Target: a Drude plasma energy of 10.845 eV for Ir (fcc), with a tolerance of 0.010 eV. The setting to vary is the pressure, and the calculations use PBEsol in the unnamed plane-wave code. Only the settings 0, 2.5, 5 and 10 GPa are available, so the search is limited to these values.

We start at 0 GPa and get 10.743 eV. The value from the first run, made at the extreme setting, is too low. With only one direction left, we take 5 GPa next. The result is 10.874 eV. Between 0 GPa and 5 GPa the value crosses the target, so we place the next run at 2.5 GPa. The result is 10.809 eV. No setting meets the tolerance. The target 10.845 eV falls between 2.5 GPa and 5 GPa, two neighbouring settings, and the closer of the two is 5 GPa at 10.874 eV. Interpolating linearly between them gives about 3.9 GPa.